Searching over the pressure for a target Fermi velocity in NbWMo (P3m1)

Our question concerns NbWMo (P3m1): for which pressure is its Fermi velocity equal to 7.839 ×10⁵ m/s, within a tolerance of 0.010 ×10⁵ m/s? We answer it by calculation, using GPAW 26.7.0 with PW91. In the present case, a calculation can be run at 0, 2, 4 and 6 GPa only.

To begin with, we try 0 GPa, and the result is 7.709 ×10⁵ m/s.

With the first run at an end of the range and its result too low, the remaining candidates lie on one side. 4 GPa is run next and gives 7.846 ×10⁵ m/s.

The value agrees with the target of 7.839 ×10⁵ m/s within the tolerance, which concludes the search after two runs.

Interpolating between the calculated points, we expect exactly 7.839 ×10⁵ m/s at about 3.80 GPa.